At which biaxial strain in the (0001) plane does the mean nearest-neighbour distance of MgZnSeS (P3m1) reach 2.393 Å, within 0.001 Å? Calculations with PBEsol in VASP answer this. Runs are possible only at -1.2, 0, +1.2 and +2.4 %.

A first calculation at 0 % returns 2.384 Å. It is known that stretching a crystal usually moves its atoms apart. With the current value too low, that points to +1.2 %, and the run there gives 2.393 Å. The target of 2.393 Å is met within the tolerance, and the search is complete after two runs.